Among 12 sheets that contain tellurium, the task is to identify a crystal whose minimum direct gap equals 0.844 eV within 0.040 eV. Each candidate in turn is calculated with PBE+D3(BJ) in the unnamed code.

Earlier calculations provide the mean nearest-neighbour distance of each candidate, and the table below summarises them.

| candidate | form | mean nearest-neighbour distance (Å) |
|---|---|---|
| Bi2Sb2Te5S | 3 layers | 2.939 |
| As2Te3 | single layer | 2.732 |
| InBi4SbTe9 | 2 layers | 3.038 |
| GaInTeS | turned 180°, S over Te | 2.599 |
| In6TeSe2S3 | single layer | 2.618 |
| Bi2Sb2Te3Se3 | 3 layers | 2.920 |
| Bi4Te3S3 | single layer | 2.870 |
| Bi4Sb2Te9 | 2 layers | 3.058 |
| Sb4Te3Se3 | 3 layers | 2.879 |
| Bi2Sb4Te7Se2 | 2 layers | 2.978 |
| PtTeSe | single layer | 2.597 |
| GaInTe2 | 2 layers | 2.696 |

Earlier results for sheets that contain tellurium indicate that a larger mean nearest-neighbour distance mostly goes together with a smaller minimum direct gap. The choice of candidates was based on this.

The first calculation is made for Bi2Sb2Te5S and gives 0.326 eV. The value falls short of the target, and the search therefore moves to a smaller mean nearest-neighbour distance. For As2Te3, with a mean nearest-neighbour distance of 2.732 Å, the result is 0.855 eV. With this result the search is complete: this crystal is the one that was looked for, and it took two runs to find it.